Here the question is at which biaxial strain in the (0001) plane the in-plane stress of Al2PN (R3m) comes to -4.1 GPa (within 0.4 GPa). Calculations with PET-OMat-S+D3(BJ) in UPET 0.3.1 provide the answer. Runs are available at -2, -1, +1 and +2 % and at no other settings.

A first run at -1 % returns -2.0 GPa.

The value so far is too high. Since more stretching needs more tensile stress, the next run moved to -2 %, which gave -4.2 GPa.

This is close enough to -4.1 GPa to satisfy the tolerance, and the search stops at this point.